The task is to find a crystal among 12 crystals that contain bismuth whose maximum zone-centre phonon frequency without LO shift is 184 cm⁻¹. A deviation of 9 cm⁻¹ is allowed. We calculate one candidate after another with PET-OMAD-S in UPET 0.3.1.

For all candidates, the mean atomic mass is known in advance. It is listed below.

| candidate | mean atomic mass (u) |
|---|---|
| NaMgBi (P4/nmm) | 85.4 |
| Al4Bi2SbAs (P-42m) | 90.3 |
| Lu2Pt2BiSb (R3m) | 178.5 |
| K4ZnBiAs (R3m) | 72.2 |
| BiSb3Te4Se2 (Cm) | 124.3 |
| Pd2PtBi3 (R-3c) | 172.5 |
| Tl2AgBiCl6 (Fm-3m) | 93.8 |
| InBi2N3 (Immm) | 95.8 |
| InPd2Bi (Pmn2_1) | 134.2 |
| CoBi (NiAs type) | 134.0 |
| AgBiS2 (R-3m) | 95.2 |
| B6Bi (R-3m) | 39.1 |

For crystals that contain bismuth, earlier results link two properties. A higher mean atomic mass mostly comes with a lower maximum zone-centre phonon frequency without LO shift. We pick candidates with this in mind.

We begin with NaMgBi, which gives 251 cm⁻¹. We are above the target. Next is InBi2N3, with a higher mean atomic mass of 95.8 u. Its result is 382 cm⁻¹. Here the rule of thumb does not hold. The result for InBi2N3 went the wrong way. The mean atomic mass is not the only thing that counts. We try further candidates. We are above the target. Next is InPd2Bi, with a higher mean atomic mass of 134.2 u. Its result is 178 cm⁻¹. The value agrees with 184 cm⁻¹ within the tolerance. So this crystal is the one we wanted.